The volume per atom of Pt4Te4Se3S (P3m1) as a function of strain along [0001] under uniaxial stress

Calculations with PBE+D3(BJ) in VASP 6.6.1 were used to determine the strain along [0001] under uniaxial stress for which Pt4Te4Se3S (P3m1) reaches a volume per atom of 21.24 Å³, within 0.02 Å³. The available runs are restricted to -1, 0, +1 and +2 %, and intermediate settings were not computed.

Starting at +1 %, we obtain 21.48 Å³. So far the result is too high. Because stretching a crystal usually gives it more volume, the search continued with 0 % and obtained 21.36 Å³. By a linear estimate from the last two results the target lies near −1.0 %, so the next run was at −1 %, the closest available, giving 21.23 Å³. This is within the tolerance, which ends the search after three runs.

The table below lists all runs described above, in the order in which they were made.

```
strain (%)  volume per atom (Å³)
1                          21.48
0                          21.36
−1                         21.23
```